Among 11 crystals that contain niobium, one with a formation energy of -0.2750 eV/atom, within 0.0500 eV/atom, is sought. Candidates are calculated one at a time with PBEsol in GPAW 26.7.0.

For each candidate, the mean nearest-neighbour distance from earlier calculations is as follows.

```
candidate           mean nearest-neighbour distance (Å)
NbMnC2 (Amm2)                                    1.8576
Y2HfNb (Pmm2)                                    3.0351
NbW2Mo (P4mm)                                    2.7384
TiNbO4 (Pmn2_1)                                  1.9704
Nb3Mo (Fm-3m)                                    2.7944
NbAl2CoNi2 (Amm2)                                2.4881
Ti6Nb2Si7Ge (Pmmm)                               2.5910
Nb3Si4As2 (C222)                                 2.5667
Nb6AlGa (P-4m2)                                  2.6241
Ta4Nb2CN2 (P1)                                   2.1506
Nb2MoN3 (P-3m1)                                  2.1620
```

Among crystals that contain niobium, those with a larger mean nearest-neighbour distance have mostly had a higher formation energy in earlier results, and the choice of candidates follows this. First candidate: NbW2Mo, giving -0.0743 eV/atom. Too high. Next is Nb6AlGa, whose mean nearest-neighbour distance is smaller at 2.6241 Å, giving -0.2034 eV/atom. A straight line through the last two points calls for a mean nearest-neighbour distance of about 2.5607 Å. Nb3Si4As2, whose mean nearest-neighbour distance is 2.5667 Å, comes nearest and gives -0.5523 eV/atom. To bring the value up, Ti6Nb2Si7Ge with a larger mean nearest-neighbour distance (2.5910 Å) is calculated next: -0.5425 eV/atom. Mean nearest-neighbour distance of the wanted crystal, as inferred from the results and the search rule: between 2.5910 Å and 2.6241 Å. No untried candidate lies in this range, so the search stops here. The closest value, -0.2034 eV/atom, belongs to Nb6AlGa.